Matching a set minimum direct gap within crystals that contain carbon

For 15 crystals that contain carbon, the question is which one has a minimum direct gap of 4.712 eV, give or take 0.100 eV. The minimum direct gap of each candidate is calculated in turn with r2SCAN+D3(BJ)-ATM in the unnamed code. Earlier calculations give the formation energy for every candidate, as listed here.

```
candidate	structure	formation energy (eV/atom)
H4C9N2O	C2/m	-0.07
ZnH10C10N2Cl4	P2_1/c	-0.36
C5F4	P2_1/c	-0.86
Ge2CO6	C222	-1.36
TeH2C6S2I2	P-1	0.23
Te2H16C11	P-1	-0.04
KSrCO3F	P-6m2	-2.64
ZnH10C10Br4N2	P2_1/c	-0.31
H3C4S	P2_1/c	0.00
TiSiC2	R3m	-0.24
H6C8O	P2_1	-0.14
C5Br4	P2_1/c	0.11
H3SeC4	P2_1/c	0.09
ZnCd2C3N6	C2/m	-0.08
TeH3C4	P2_1/c	0.17
```

Among crystals that contain carbon, a higher formation energy has mostly gone with a smaller minimum direct gap in earlier results, and the search uses this as a guide.

A first calculation for Te2H16C11 yields a minimum direct gap of 0.887 eV.

That is too low, so a crystal with a lower formation energy comes next: KSrCO3F, with -2.64 eV/atom. It gives 4.751 eV.

That makes it the crystal sought, and the search stops after two runs.